Finding the biaxial strain in the (001) plane that gives Sr2ZrSnO6 (I4/m) a chosen density

The aim is to find the biaxial strain in the (001) plane at which Sr2ZrSnO6 (I4/m) has a density of 5.860 g/cm³, within 0.010 g/cm³. The runs use PBEsol in GPAW 26.7.0. The possible settings are 0, +0.75, +1.5 and +2.25 %. Values between them were not calculated.

The search starts at 0 %. This gives 5.949 g/cm³. So far the value was too high. The search moved to +1.5 % because stretching a crystal usually lowers its density. This run gave 5.824 g/cm³. A linear estimate from the last two runs puts the target near +1.07 %. The closest setting is +0.75 %, which gives 5.886 g/cm³. Neither +0.75 % nor +1.5 % gives a result within the tolerance, although the target of 5.860 g/cm³ lies between them. They are neighbouring settings. The closer value, 5.886 g/cm³, belongs to +0.75 %. A straight line between the two results reaches the target at about +1.06 %.